**A target maximum atomic spin moment among crystals that contain iron**

There are 13 crystals that contain iron to choose from. We want one whose maximum atomic spin moment is 3.8 μB, within 0.1 μB, and we calculate one candidate at a time with r2SCAN+rVV10 in VASP 6.6.1. These results rest on structures relaxed with r2SCAN, which is another method than the one used here.

We start from values found in earlier calculations. The following table gives the density of states near the Fermi level for each candidate.

```
candidate   structure  DOS within 0.2 eV of the Fermi level (states/eV per atom)
Mn5FeSi2         Amm2                                                      0.660
MnFePt6        P4/mmm                                                      0.629
AlFe6Si          R-3m                                                      0.849
Mn5FeSn2         Amm2                                                      0.552
FeNiPdPt         P2/m                                                      0.697
Ba2TaFeO6      P4/mmm                                                      0.153
FeCo2Pd        I4/mmm                                                      0.727
AlFe6SnC2       Fm-3m                                                      0.701
Mn5FeGe2         Amm2                                                      0.604
Fe3CoB4            Pm                                                      0.577
LiFeO2       I4_1/amd                                                      0.086
FeRuBi2O6        C2/m                                                      0.304
MnFeCo3Ni3      P-4m2                                                      0.602
```

In earlier results for crystals that contain iron, crystals with a higher density of states near the Fermi level mostly show a smaller maximum atomic spin moment. The choice of candidate follows this trend. Our first calculation is for Mn5FeSi2. The maximum atomic spin moment is 3.1 μB. That is too low, so next we pick a crystal with a lower density of states near the Fermi level: Mn5FeSn2, at 0.552 states/eV per atom. It gives 3.7 μB. That value is near enough to the target, and we stop here with this crystal.